For YScInN3 (P3m1), we searched for the shear strain between [11-20] and [1-100] yielding a static permittivity of 51.75 within 0.09, with each run calculated at the PBE level in VASP 6.6.1. Runs can be carried out only at 0, +1.5, +3 and +4.5 %, with no intermediate settings.

Starting at +1.5 %, we obtain 50.96.

This is too low, and since a single run does not show which direction to take, a second run was made at 0 %, giving 50.90.

The direction proved wrong, so we continued at +3 %, on the opposite side, where the result is 51.73.

This value is within the tolerance, so the search ends after three runs.